The question here is at which share of Rh replaced by Ir the band gap of RhSbSe (P2_13) reaches 4.09 eV, within 0.04 eV, and calculations with r2SCAN50 in VASP are used to answer it. It should be said that the structures were not relaxed in these calculations but had been relaxed beforehand with HSE06. It should be kept in mind that the available settings are restricted to 0, 25, 50, 75 and 100 %, and no calculation can be performed between or beyond them.

At 50 %, the starting point, the result is 3.82 eV. The result falls short of the target. With only one run it is not yet known which way the setting should change, so a second run follows at 75 %, and it yields 4.10 eV. With this value inside the tolerance, the search comes to an end.